# Setting the volume per atom of GaInN2 (Cm) by varying the strain along [100] under uniaxial stress

We search for the strain along [100] under uniaxial stress at which the volume per atom of GaInN2 (Cm) equals 13.89 Å³ within 0.01 Å³, using PBE in CP2K 2026.2. Runs can only be done at -1.6, -0.8, 0, +0.8 and +1.6 %. Nothing in between is available.

The first run, at 0 %, gives 13.99 Å³.

The value so far is too high. Since stretching a crystal usually gives it more volume, the next run moves to -1.6 %, which gives 13.88 Å³.

That is close enough to the target of 13.89 Å³, so the search stops here after two runs.